### NbFe2 (P6_3/mmc): biaxial strain in the (0001) plane required for a given net spin moment per atom

This search determined the biaxial strain in the (0001) plane at which the net spin moment per atom of NbFe2 (P6_3/mmc) equalled 0.80 μB within 0.01 μB, using RPBE in SIESTA. The crystal structures had been relaxed beforehand with PBE. Calculations could be carried out only at -1, 0, +1 and +2 %.

The run at 0 % came first and gave 0.90 μB. The result was too high, and by itself it could not show the direction to take. A run at -1 % followed and gave 0.80 μB. The result at -1 %, 0.80 μB, met the target of 0.80 μB, which ended the search after two runs.